### Estimated Vickers hardness across crystals of space group P-43m that contain arsenic: search for a target value

Among 11 crystals of space group P-43m that contain arsenic, we look for an estimated Vickers hardness of 5.38 GPa, to within 0.10 GPa, running PET-OMat-S in UPET for one candidate after another. Each candidate's formation energy, known from earlier calculations, is shown in the table.

```
candidate	formation energy (eV/atom)
Al4SbAs3	-0.3722
Ga4SbAs3	-0.2614
Ga4Sb3As	-0.1711
Al4As3P	-0.5128
In4Sb3As	-0.1325
GaIn3As4	-0.2465
Al4AsP3	-0.5870
In4AsP3	-0.2276
Al4Sb3As	-0.2099
Al3BAs4	-0.2412
In4SbAs3	-0.1905
```

The choice is guided by earlier results for crystals of space group P-43m that contain arsenic: where the formation energy is higher, the estimated Vickers hardness is mostly lower.

For In4Sb3As, the first candidate, the estimated Vickers hardness is 2.81 GPa. Since the result falls short of the target, Al4SbAs3 follows, with a lower formation energy of -0.3722 eV/atom, and yields 5.39 GPa. That matches the target of 5.38 GPa, so this is the crystal the search was looking for. Total: two runs.